## Finding the biaxial strain in the (10-10) plane that gives Cu7Ag (P-6m2) a set density

At which biaxial strain in the (10-10) plane does the density of Cu7Ag (P-6m2) come to 9.546 g/cm³, within 0.010 g/cm³? We find out with PBEsol in VASP 6.6.1. Our data set gives results at -1.5, -0.75, 0, +0.75 and +1.5 % only.

We start at 0 %. The result is 9.486 g/cm³. Our current result is too low. Because stretching a crystal usually lowers its density, we choose −0.75 % next. That run gives 9.543 g/cm³. This lies within the tolerance of the target, so the search ends.